## Selection of a crystal with a chosen maximum zone-centre phonon frequency without LO shift from crystals of four elements

Which of 10 crystals of four elements has a maximum zone-centre phonon frequency without LO shift of 564 cm⁻¹, within 20 cm⁻¹? The maximum zone-centre phonon frequency without LO shift is calculated with PET-MAD-S 1.6 in UPET 0.3.1, one candidate at a time.

Known values of mean atomic mass for the candidates are listed below.

\begin{tabular}{lrr}
\hline
candidate & structure & mean atomic mass (u) \\
\hline
Hg6TeSe2S3 & P3m1 & 132 \\
Ga3In2BSb6 & P3m1 & 98 \\
Cd4Hg2Te3Se3 & P3m1 & 123 \\
AlIn2AsN4 & I-42m & 48 \\
Ti2TaNbN4 & Cmmm & 53 \\
MgZn6HgS8 & P3m1 & 55 \\
ZnHg2SeS2 & Cm & 102 \\
K2GeSnCl6 & P4/mmm & 48 \\
Sn2Pb2Te3Se & C2/m & 139 \\
TiSeSN2 & I-4m2 & 37 \\
\hline
\end{tabular}

For crystals of four elements, earlier results indicate that the maximum zone-centre phonon frequency without LO shift is mostly lower where the mean atomic mass is higher. This serves as a guide.

The search starts with AlIn2AsN4, which gives 642 cm⁻¹. The result exceeds the target. The next candidate should have a higher mean atomic mass, and MgZn6HgS8, at 55 u, is chosen. It yields 404 cm⁻¹. The value lies below the target. Next comes Ti2TaNbN4, which has a lower mean atomic mass, namely 53 u, and gives 604 cm⁻¹. No crystal was found. The mean atomic mass sought lies between 53 u and 55 u, according to the results obtained and the rule that directed the search. There is no untried candidate within these bounds. Of the crystals computed in three runs, Ti2TaNbN4 came closest, with 604 cm⁻¹.